### Setting the biaxial strain in the (10-10) plane to get the target band gap for AlGaCu2O4 (P-3m1)

My goal was a band gap of 1.211 eV for AlGaCu2O4 (P-3m1), within 0.020 eV, by adjusting the biaxial strain in the (10-10) plane. I did the calculations in VASP 6.6.1 at the PBEsol level. I can't choose the setting freely. The runs can be done at 0, +1.2, +2.4 and +3.6 % and at no other values.

My first run, at +2.4 %, gave 1.084 eV. The result fell short of the target. I needed a second point to find the direction, so I tried 0 %. That gave 1.366 eV.

From a linear estimate based on the last two results, the target should lie near +1.3 %. I ran the closest available setting, +1.2 %, and got 1.220 eV. With 1.220 eV at +1.2 %, the target of 1.211 eV is met. Altogether that was three runs.